We calculate the Young's modulus of 10 crystals of space group C2/m that contain nitrogen one by one with PBE in the unnamed code until one reaches 315.12 GPa within 4.00 GPa.

Earlier calculations give the mean nearest-neighbour distance of each candidate, as the following table lists.

| candidate | mean nearest-neighbour distance (Å) |
|---|---|
| Sc4InN5 | 2.2290 |
| Y2Sc3GaN6 | 2.2467 |
| Y2Sc3AlN6 | 2.2204 |
| Y2Sc2InN5 | 2.3044 |
| Y2Sc3InN6 | 2.2793 |
| Ti2AlN3 | 2.0453 |
| Sc4AlN5 | 2.1873 |
| Sc4GaN5 | 2.2167 |
| Sc3In2N5 | 2.2481 |
| YAl5N6 | 2.0474 |

The choice follows a trend from earlier results for crystals of space group C2/m that contain nitrogen: where the mean nearest-neighbour distance is larger, the Young's modulus is mostly lower.

For the first candidate, Y2Sc2InN5, the calculation yields 268.88 GPa.

The result is too low. A smaller mean nearest-neighbour distance points to Sc4InN5, with 2.2290 Å, and the calculation gives 318.14 GPa.

The value lies within the tolerance, so this is the crystal in question and no further candidates need checking.